The question was at which biaxial strain in the (110) plane the density of Sr2HfTiO6 (I4/m) reaches 6.23 g/cm³, within 0.01 g/cm³. I answered it with MACE-MPA-0 calculations in MACE. For the setting itself, the options are limited to 0, +1, +2 and +3 %.

At 0 %, the first result was 6.32 g/cm³. With the current value too high, and given that stretching a crystal usually lowers its density, the sensible next step was +2 %. It produced 6.15 g/cm³.

Going by a straight line through the last two points, about +1.1 % should hit the target. The nearest setting, +1 %, gave 6.23 g/cm³. With that, the target of 6.23 g/cm³ is met within the tolerance, and the search is done.

For reference, here are all of these runs in a table, in the order they were done.

| strain (%) | density (g/cm³) |
|---|---|
| 0 | 6.32 |
| 2 | 6.15 |
| 1 | 6.23 |